**Finding the pressure that gives YIn3 (Cu3Au type) the wanted volume per atom**

For YIn3 (Cu3Au type), we search for the pressure that gives a volume per atom of 23.2 Å³, with a tolerance of 0.1 Å³. The calculations use r2SCAN in the unnamed plane-wave code. Calculations are limited to this set: 0, 2, 4, 6 and 8 GPa.

Starting at 0 GPa, we obtain 24.6 Å³.
The result so far is too high. Since pressure lowers the volume per atom, the next run uses 4 GPa, which gives 23.2 Å³.
The result lies within the tolerance, which completes the search.